### Screening crystals that contain silicon for a chosen minimum direct gap

The question was which of 15 crystals that contain silicon came to a minimum direct gap of 5.56 eV, within 0.20 eV. Candidates were calculated one after the other with PBE+D3(BJ) in CP2K 2026.2. Before these runs, the structures had been relaxed using PBE.

Candidates, with their mean atomic mass already known:

```json
[
  {"candidate": "SiO2", "structure": "P6_222", "mean atomic mass (u)": 20},
  {"candidate": "Si3Ge3N8", "structure": "Imm2", "mean atomic mass (u)": 30},
  {"candidate": "SiGe3O8", "structure": "P2/m", "mean atomic mass (u)": 31},
  {"candidate": "MgSiN2", "structure": "I-42d", "mean atomic mass (u)": 20},
  {"candidate": "CaMgSi2O6", "structure": "C2/c", "mean atomic mass (u)": 22},
  {"candidate": "Si2GeN4", "structure": "P2_1/m", "mean atomic mass (u)": 26},
  {"candidate": "SiO2", "structure": "Cc", "mean atomic mass (u)": 20},
  {"candidate": "Si5GeN8", "structure": "I-4", "mean atomic mass (u)": 23},
  {"candidate": "SiC", "structure": "wurtzite", "mean atomic mass (u)": 20},
  {"candidate": "MgSiO3", "structure": "R-3", "mean atomic mass (u)": 20},
  {"candidate": "Cs3La3Si2I4", "structure": "Cc", "mean atomic mass (u)": 115},
  {"candidate": "Mg4SiGe2SnN8", "structure": "P1", "mean atomic mass (u)": 31},
  {"candidate": "MgSiO3", "structure": "C2/m", "mean atomic mass (u)": 20},
  {"candidate": "Si4GeC5", "structure": "I-4m2", "mean atomic mass (u)": 25},
  {"candidate": "SiO2", "structure": "P3_221", "mean atomic mass (u)": 20}
]
```

Previous results for crystals that contain silicon had shown that the minimum direct gap was mostly smaller where the mean atomic mass was higher. This was used to pick candidates. The first crystal calculated was Si5GeN8, with a result of 3.73 eV. Too low, so a crystal with a lower mean atomic mass was taken next: SiO2 (P6_222) (mean atomic mass 20 u). It gave 5.69 eV. Its result lay within the tolerance, so this was the crystal looked for. The search ended after two runs.